Goal: find the pressure at which the band gap of CdSnO2 (P4mm) equals 0.716 eV to within 0.030 eV. Method: HSE06@PBE calculations in GPAW. All structures had first been relaxed with PBE+D3(BJ). The properties were then calculated with another method. Runs can be done at 0, 1.5, 3, 4.5 and 6 GPa, and at no other setting.

The first run, at 0 GPa, gives 1.125 eV. The result of the first run, made at the edge of the range of settings, was above the target. This leaves settings on one side only. Of these, 3 GPa is run next, with the result 0.814 eV. A straight line through the last two runs reaches the target at about 3.9 GPa. The nearest available setting is 4.5 GPa, and it gives 0.701 eV. The value is close enough to the target of 0.716 eV, so no further run is needed.